### Search over biaxial strain in the (0001) plane for a target maximum zone-centre phonon frequency without LO shift of BaAlSi (P-6m2)

Calculations with GPAW at the r2SCAN level are used to find the biaxial strain in the (0001) plane at which BaAlSi (P-6m2) has a maximum zone-centre phonon frequency without LO shift of 433 cm⁻¹ ± 1 cm⁻¹. Runs exist for -1.5, -1, -0.5 and 0 % only. Other settings are not covered.

The first run, at 0 %, gives 414 cm⁻¹. Result of the first run, at an extreme setting: too low. Settings on one side are therefore excluded, and -0.5 % is run next. It gives 424 cm⁻¹. The last two runs, joined by a straight line, give an estimate of -0.95 %. At -1 %, the nearest setting available, the result is 433 cm⁻¹. This value meets the target within the tolerance, and the search is finished after three runs.